Problem: at which biaxial strain in the (0001) plane does the volume per atom of Ti2Ta2NbC5 (R3m) reach 10.776 Å³, within 0.010 Å³? Calculations with PBE in VASP answer this. At settings other than -1.5, -1, -0.5 and 0 %, no runs are possible.

The first run, at 0 %, gives 10.848 Å³. So far the result is too high, and stretching a crystal usually gives it more volume. This points to -0.5 % as the next setting. It gives 10.774 Å³. Here the result meets the target of 10.776 Å³ within the tolerance, and the search is finished.